Calculations with Tersoff in LAMMPS 22 Jul 2025 were used to establish the strain along [100] under uniaxial stress at which Si3Ge (Cm) attained a volume per atom of 20.681 Å³, with a tolerance of 0.020 Å³. The grid of settings comprised -1.5, -0.75, 0, +0.75 and +1.5 % only.

Starting at 0 %, we obtained 20.644 Å³.
The run so far had given a value that was too low. The next setting, +0.75 %, was taken on the side indicated because stretching a crystal usually gives it more volume. It yielded 20.724 Å³.
The settings 0 % and +0.75 % are neighbours, and the target of 20.681 Å³ lay between their results. Neither result fell within the tolerance, so the search ended without a match. The closest was 0 % at 20.644 Å³. A linear estimate between the two put the target near +0.35 %.